For Li2BeSiO4 (C222_1), we are looking for the biaxial strain in the (001) plane that gives a volume per atom of 9.261 Å³ within 0.010 Å³. Each run is a SevenNet-0 calculation in SevenNet 0.13.0. Only -1.5, -1, -0.5 and 0 % are open to us as settings for the runs.

The first run, at -1.5 %, gives 9.175 Å³. So far the result is too low. Since stretching a crystal usually gives it more volume, we moved to -0.5 % next, and that gave 9.281 Å³. The target lies between the results at -1.5 % and -0.5 %, so we went to -1 %, in between. It gives 9.228 Å³. No setting meets the tolerance. The neighbours -1 % and -0.5 % bracket the target of 9.261 Å³, with -0.5 % nearer at 9.281 Å³. Drawing a straight line between their results, we would expect 9.261 Å³ at about -0.69 %.